### Which thickness of a film with (100) faces brings the band gap of K2PtH4 (I4/mmm) to its target value

At what thickness of a film with (100) faces does the band gap of K2PtH4 (I4/mmm) come to 2.52 eV, within 0.03 eV? To answer this, we ran calculations with PBEsol in VASP at a sequence of settings. Only the settings 5.7, 8.5, 11.4 and 14.2 Å were available for runs, and no values between them have been computed.

The first run, at 8.5 Å, gave 2.64 eV. That was higher than wanted, but one run could not show which way to go, so we probed at 5.7 Å as well and found 3.03 eV. Because the last step had led the wrong way, we reversed direction and ran at 14.2 Å, obtaining 2.43 eV. Since the results at 8.5 Å and 14.2 Å bracket the target, the next run was placed at 11.4 Å, in between, and gave 2.52 eV. That is close enough to the target of 2.52 eV, and no further runs were needed.